The task is to identify, among 16 crystals of space group C2, one with a band gap of 2.943 eV within 0.200 eV. Calculations with HSE03 in VASP are carried out for one candidate at a time. Structural relaxation had been carried out in advance with PBE, and the resulting geometries were used as given.

The known values of mean atomic mass for the candidates are collected in the table below.

| candidate | mean atomic mass (u) |
|---|---|
| ScGaSi2O7 | 25.7 |
| Ta3NbP4 | 95.0 |
| CdSi2SnO7 | 36.3 |
| Li4SiCO6 | 13.7 |
| Si3SnO8 | 27.6 |
| ScInSi2O7 | 29.8 |
| TiSiO4 | 23.3 |
| SiGeO4 | 27.5 |
| Ag4SiCO6 | 47.3 |
| In2SeS2 | 74.5 |
| CdGe2SnO7 | 44.4 |
| Si2GeO6 | 25.0 |
| HfSiO4 | 45.1 |
| ZrSi2O6 | 27.0 |
| Si3GeO8 | 23.7 |
| YSc2Al2InN6 | 36.0 |

Among crystals of space group C2, earlier results indicate that a higher mean atomic mass mostly goes with a smaller band gap. The selection of candidates is guided accordingly. The first candidate is Ag4SiCO6, whose band gap comes out as 1.918 eV. Because the result is too low, a candidate with a lower mean atomic mass followed, namely CdSi2SnO7 with 36.3 u. The calculated value is 4.024 eV. The last two results, taken on a straight line, point to a mean atomic mass of approximately 41.9 u. This is best matched among the remaining crystals by CdGe2SnO7, with 44.4 u. The result was 3.072 eV. This crystal meets the requirement, and the search is accordingly closed.